For Cu3AsS4 (P-43m), I searched for the biaxial strain in the (111) plane that gives a strain normal to the plane of -1.3 % within 0.1 %, using calculations with PET-MAD-S 1.6 in UPET 0.3.1. My calculations are limited to the settings -2, -1, +1 and +2 %.

I started at +1 % and got -0.7 %. The value so far was too high. Since a crystal that is stretched in a plane usually gets thinner across it, I moved to +2 %, which gave -1.3 %. Because this result is within the tolerance of the target, I did not need any further runs.